The question is at which pressure the lattice parameter b of Cu4SiCO6 (C2) reaches 10.8504 Å, within 0.0500 Å. We answer it with PET-OMat-S calculations in UPET 0.3.1. Only the settings 0, 2, 4 and 8 GPa can be used here, so any value in between has to be judged from these runs.

A first calculation at 8 GPa returns 10.3455 Å. At this point the result is too low. It is known that pressure usually shortens the lattice parameters. Following that, the next run uses 4 GPa, and the value there is 10.8387 Å. That meets the target: at 4 GPa the value is 10.8387 Å.